**Search among crystals that contain tellurium for a target mean nearest-neighbour distance**

This section searches 14 crystals that contain tellurium for a mean nearest-neighbour distance of 2.6301 Å, within 0.0300 Å. Calculations are done individually with SIESTA, using AM05.

The table below gives the mean atomic mass for each candidate.

```
candidate,structure,mean atomic mass (u)
Si2TeS3,C2,46.7
LiBiTe2,I4_1/amd,117.8
NaGa2AgTe4,I-4,97.6
Na6TeC,R-3m,34.7
BeCd3Te2Se2,P3m1,94.9
ZnCd3Te4,Cmmm,114.1
NaLiBi2Te4,I-4m2,119.8
Zn6Te3Se2S,P31m,80.4
ZnTe,NiAs type,96.5
Bi2P2Te2S,P2/m,109.6
HgCdTe2,P3m1,142.1
SnPb2TeS2,Imm2,120.8
MnTe,NiAs type,91.3
Al3GaTe2Se2,C2,70.5
```

In earlier results for crystals that contain tellurium, mean atomic mass and mean nearest-neighbour distance mostly increase together. Candidates are chosen accordingly.

The first candidate is Bi2P2Te2S. Its mean nearest-neighbour distance comes out as 2.6857 Å. Above target. Next is NaGa2AgTe4, with a lower mean atomic mass (97.6 u). Result: 2.7141 Å. Contrary to expectation, NaGa2AgTe4 lies further from the target. Factors other than the mean atomic mass evidently matter, and the search goes on. Since the value is above the target, MnTe is chosen next for its lower mean atomic mass of 91.3 u. It yields 2.7982 Å. The result for MnTe does not follow the trend in mean atomic mass. The search is continued with this in mind. Since the value is above the target, Al3GaTe2Se2 is chosen next for its lower mean atomic mass of 70.5 u. It yields 2.6471 Å. The result matches the target, which identifies this crystal as the one sought and ends the search.